This brief searches 14 films with (11-20) faces for one whose ionisation energy is 5.00 eV, to within 0.05 eV. Each candidate is calculated in turn with PBE+D3(BJ), using CP2K 2026.2. These calculations start from structures that had already been relaxed with PBEsol. For each candidate, the band gap is already available from earlier calculations.

| candidate | crystal structure | film | band gap (eV) |
|---|---|---|---|
| HgZnTe2(11-20) | R3m | 6.7 Å | 1.1 |
| InGaZnO4(11-20) | R3m | 6.6 Å | 1.6 |
| Al2PN(11-20) | R3m | 6.9 Å | 1.4 |
| Al3P2N(11-20) | P3m1 | 7.2 Å | 1.6 |
| In2PN(11-20) | P3m1 | 5.7 Å | 0.6 |
| ZnSiCS(11-20) | R3m | 8.2 Å | 0.8 |
| Si2GeSnC2(11-20) | P3m1 | 3.5 Å | 0.6 |
| Hg2TeSe(11-20) | P3m1 | 8.9 Å | 1.0 |
| SiC(11-20) | wurtzite | 7.7 Å, H-capped | 3.1 |
| AlBiO3(11-20) | R-3 | 5.0 Å | 2.7 |
| LaZnAgAs2(11-20) | P3m1 | 4.3 Å | 1.0 |
| MgGeN2(11-20) | P3m1 | 9.6 Å | 0.8 |
| CuCl(11-20) | wurtzite | 5.6 Å | 2.1 |
| InCuSe2(11-20) | P3m1 | 6.1 Å | 0.6 |

Earlier results for films with (11-20) faces show that those with a larger band gap mostly have a higher ionisation energy. This guides the choice of candidates.

Calculating SiC(11-20) first gives an ionisation energy of 5.17 eV.

Since the value is too high, we turn to AlBiO3(11-20), with a smaller band gap of 2.7 eV. The result is 5.95 eV.

Contrary to the rule of thumb, AlBiO3(11-20) took the value further from the target. The band gap is clearly not all that counts, and the search continues. To bring the value down, the search moves to a smaller band gap. With 1.4 eV, Al2PN(11-20) is chosen, and it gives 5.38 eV.

The result lies above the target. The next candidate therefore has a smaller band gap: ZnSiCS(11-20), at 0.8 eV, which gives 4.73 eV.

To bring the value up, the search moves to a larger band gap. With 1.1 eV, HgZnTe2(11-20) is chosen, and it gives 4.99 eV.

That matches the target of 5.00 eV, so this is the crystal that was sought.